**Screening films that contain zinc by electron affinity**

Calculations with LDA in CP2K are used to find which of 11 films that contain zinc reaches an electron affinity of 4.19 eV, within 0.06 eV. We go through the candidates one by one. We start from values found in earlier calculations. The following table gives the band gap for each candidate.

```json
[
  {"candidate": "MgZnCdO3(001)", "crystal structure": "–", "film": "9 Å, Cd at the surface", "band gap (eV)": 0.146},
  {"candidate": "Zn5Cd3Sn2O10(11-20)", "crystal structure": "–", "film": "8 Å, Sn at the surface", "band gap (eV)": 1.342},
  {"candidate": "ZnS(10-10)", "crystal structure": "P6_3mc", "film": "10.9 Å", "band gap (eV)": 0.922},
  {"candidate": "ZnO(110)", "crystal structure": "zinc blende", "film": "8.0 Å", "band gap (eV)": 1.245},
  {"candidate": "Zn2SeS(11-20)", "crystal structure": "R3m", "film": "5.8 Å", "band gap (eV)": 2.024},
  {"candidate": "CaMgZnO3(001)", "crystal structure": "–", "film": "9 Å, Ca at the surface", "band gap (eV)": 1.428},
  {"candidate": "Mg3Zn2O5(010)", "crystal structure": "Immm", "film": "4.2 Å", "band gap (eV)": 2.216},
  {"candidate": "ZnCdSe2(010)", "crystal structure": "Pmc2_1", "film": "7.2 Å", "band gap (eV)": 1.577},
  {"candidate": "CdZnS2(11-20)", "crystal structure": "R3m", "film": "7.9 Å", "band gap (eV)": 2.002},
  {"candidate": "MgZnSeS(11-20)", "crystal structure": "P3m1", "film": "8.1 Å", "band gap (eV)": 2.533},
  {"candidate": "Zn7Al7Sb2P5S7(11-20)", "crystal structure": "–", "film": "13 Å, Sb at the surface", "band gap (eV)": 1.527}
]
```

For films that contain zinc, earlier results suggest a pattern. Where the band gap is larger, the electron affinity is mostly smaller. We let this guide the search.

We begin with ZnO(110). Its electron affinity comes out as 5.01 eV. The value is above the target. We therefore choose CdZnS2(11-20), which has a larger band gap of 2.002 eV, and obtain 4.18 eV. The result lies within the tolerance, so we have found the crystal we wanted after two runs.